**Finding the pressure for a set volume per atom in LaS (rock salt)**

This entry finds the pressure at which the volume per atom of LaS (rock salt) reaches 24.6 Å³, within 0.1 Å³. Calculations with PBE in VASP supply each value. Only the settings 0, 1, 2 and 3 GPa are available for this search.

The first run, at 2 GPa, gives 24.8 Å³.

The current value is too high. It is known that pressure lowers the volume per atom. This points the search to 3 GPa, and the run there gives 24.5 Å³.

With this result inside the tolerance, the search concludes after two runs.

Between the runs, interpolation gives about 2.67 GPa for exactly 24.6 Å³.